Matching a desired volume per atom across crystals that contain boron

To find a crystal among 15 crystals that contain boron with a volume per atom of 8.0 Å³ (within 0.5 Å³), candidates were calculated one after another at the MACE-MPA-0+D3(BJ) level using MACE.

Each candidate's mean atomic mass, known in advance, is listed below.

| candidate | structure | mean atomic mass (u) |
|---|---|---|
| AlBN2 | Pmn2_1 | 16.45 |
| BPO4 | I-4 | 17.63 |
| Ga3B2SbAs4 | R3m | 65.22 |
| BaAl2B2O7 | R32 | 27.08 |
| B4AsN3 | P-43m | 20.02 |
| B2Se3 | P3_121 | 51.71 |
| B2SbAs | P-4m2 | 54.58 |
| NbBO4 | I4_1/amd | 27.95 |
| Ba2CaB2O6 | R-3m | 39.30 |
| AlBP2 | P-4m2 | 24.93 |
| AlGa2BN4 | Pmm2 | 29.16 |
| AlB3N4 | P-6m2 | 14.43 |
| GaBAs2 | R3m | 57.59 |
| AlB3N4 | Imm2 | 14.43 |
| ScBN2 | Pmn2_1 | 20.95 |

In earlier results for crystals that contain boron, crystals with a higher mean atomic mass mostly had a larger volume per atom as well, which guides the selection here.

1. The first candidate is Ga3B2SbAs4, with a calculated volume per atom of 19.7 Å³.
2. With the result above the target, we turned to B4AsN3, whose mean atomic mass of 20.02 u is lower, and found 7.7 Å³.

This matches the target of 8.0 Å³ within the tolerance, so this crystal is the one in question.